Search over biaxial strain in the (0001) plane for a target volume per atom of BN (P6_3/mmc)

Calculations (rVV10, VASP) are used to find at which biaxial strain in the (0001) plane the volume per atom of BN (P6_3/mmc) equals 9.274 Å³, to within 0.030 Å³. Runs are possible only at the following settings: -1, 0, +1 and +2 %.

Starting at 0 %, a value of 9.095 Å³ is found. The value so far is too low. Since stretching a crystal usually gives it more volume, the next setting was taken on the side this indicates: +1 %, which gave 9.292 Å³. This meets the target of 9.274 Å³ within the tolerance. No further runs were made.